This section locates, by PBEsol calculations in VASP 6.6.1, the biaxial strain in the (0001) plane for which the minimum direct gap of Na3LiS4 (P-3m1) equals 1.40 eV within 0.01 eV. Calculations are available only at -2.4, -1.2, 0, +1.2 and +2.4 %.

The calculation at -1.2 %, the starting point, gives 1.23 eV. The value is too low. One run cannot indicate the direction, so we add a second run at 0 %, which gives 1.29 eV. The linear estimate from the last two runs places the target near +2.2 %. We run at +2.4 %, the closest available setting, and obtain 1.40 eV. This value falls within the tolerance, and no further runs are needed.